The search looks among 14 films with (0001) faces for one with a work function of 7.75 eV, within 0.05 eV. Candidates are calculated one by one with r2SCAN in the unnamed code. Earlier calculations provide the mean nearest-neighbour distance of all candidates. They are listed here.

```
candidate	crystal structure	film	mean nearest-neighbour distance (Å)
MoSiSn(0001)	P3_212	11.7 Å	2.5875
MgCuO3(0001)	R-3	18.2 Å	1.9088
Os(0001)	hcp	13.0 Å	2.6252
Mg3Sn(0001)	P6_3/mmc	7.7 Å	3.1328
Co(0001)	hcp	10.1 Å	2.4231
Co3Ir2(0001)	–	10 Å, Ir at the surface	2.4518
Te(0001)	P3_221	13.9 Å	2.7380
Mn3Ir(0001)	–	8 Å, Mn at the surface	2.3509
Al4CoIr2(0001)	R-3m	19.9 Å	2.4903
Ni(0001)	R-3m	12.0 Å	2.4460
TaGe2(0001)	–	9 Å, Ge at the surface	2.5730
W4Mo(0001)	R-3m	9.1 Å	2.5794
Zr3C2(0001)	R-3c	10.7 Å	2.2610
Cu2Sn3(0001)	P6_3/mmc	12.6 Å	2.6350
```

Earlier results for films with (0001) faces show that those with a larger mean nearest-neighbour distance mostly have a smaller work function. This trend guided the choice of candidates.

1. First, Co(0001) is calculated: 5.00 eV.
2. Since the value is below the target, MgCuO3(0001) is chosen for its smaller mean nearest-neighbour distance of 1.9088 Å. Its result is 7.72 eV.

This crystal satisfies the target, and no further candidates are needed.